Here the search is over 11 crystals that contain lutetium for a minimum direct gap of 2.944 eV, allowing 0.090 eV. The calculations are done one at a time with PBE in GPAW 26.7.0. For the structures themselves, a relaxation with LDA was done first, and these calculations start from it. Here is the mean atomic mass of every candidate, which is already available.

```
candidate  structure  mean atomic mass (u)
Lu2Si3O9    P6_3/mcm                 41.30
LuTaO4         I-4m2                 69.99
LuTaSi2O8      I-4m2                 45.01
LaLuAl2O6        R32                 46.38
LuZn3As2P      P-6m2                 78.85
LuTaO4         P-4m2                 69.99
LuAlO3           R-3                 49.99
Lu2AlGaO6      P-6m2                 54.26
Lu2ScGaO6      P-6m2                 56.06
Li2LuCl5        I4/m                 45.76
LuYTa2O8          P2                 62.81
```

In crystals that contain lutetium, the mean atomic mass and minimum direct gap have tended to move in opposite directions in earlier results: a higher mean atomic mass mostly means a smaller minimum direct gap. That guides the search.

Starting with LuYTa2O8, the calculated minimum direct gap is 4.402 eV. Too high, so the next choice is LuZn3As2P, whose mean atomic mass is higher at 78.85 u. The result is 0.853 eV. Since the result is too low, I moved to a crystal with a lower mean atomic mass, namely LuTaO4 (I-4m2) (69.99 u), which gives 2.878 eV. This crystal matches the target within tolerance, which ends the search.